Problem: which of 13 films with (11-20) faces has an ionisation energy of 5.727 eV, within 0.080 eV? We calculate the ionisation energy one candidate at a time, with PBE in CP2K 2026.2. The table lists the band gap of each candidate. These values come from earlier calculations.

| candidate | crystal structure | film | band gap (eV) |
|---|---|---|---|
| LaLu2ScO6(11-20) | – | 8 Å, Sc at the surface | 2.651 |
| Y2ScInN4(11-20) | R-3m | 5.1 Å | 0.323 |
| SiGe(11-20) | wurtzite | 11.9 Å, H-capped | 1.264 |
| Pb2PF(11-20) | R-3m | 8.3 Å | 0.414 |
| Al2Ga5In3N10(11-20) | – | 8 Å, Al at the surface | 1.033 |
| InBP2(11-20) | R3m | 7.4 Å | 0.634 |
| CdHgTeS(11-20) | R3m | 6.7 Å | 1.023 |
| MgCd2O3(11-20) | P3m1 | 5.2 Å | 1.191 |
| InAuTe2(11-20) | R3m | 4.6 Å | 1.481 |
| Ga2AsN(11-20) | R3m | 7.1 Å | 0.483 |
| Cd2SeS(11-20) | R3m | 8.6 Å | 1.524 |
| SrCuP(11-20) | P6_3/mmc | 6.2 Å | 0.372 |
| TiSiC2(11-20) | R3m | 8.0 Å | 0.667 |

We can use a trend found in earlier results for films with (11-20) faces. In these crystals, the ionisation energy is mostly higher where the band gap is larger. That guides our choice. First we take Y2ScInN4(11-20). Its ionisation energy is 3.338 eV. The result falls short of the target. The next candidate should have a larger band gap. We take Cd2SeS(11-20), whose band gap is 1.524 eV, and obtain 5.897 eV. A straight line through the last two results puts the target at a band gap of about 1.444 eV. Of the remaining crystals, InAuTe2(11-20) comes nearest, with 1.481 eV. It gives 5.307 eV. Consider the range that the search rule and the earlier results allow. The wanted band gap lies between 1.481 eV and 1.524 eV. We check the untried candidates against this range. None of them falls inside it. The best result remains 5.897 eV, obtained for Cd2SeS(11-20).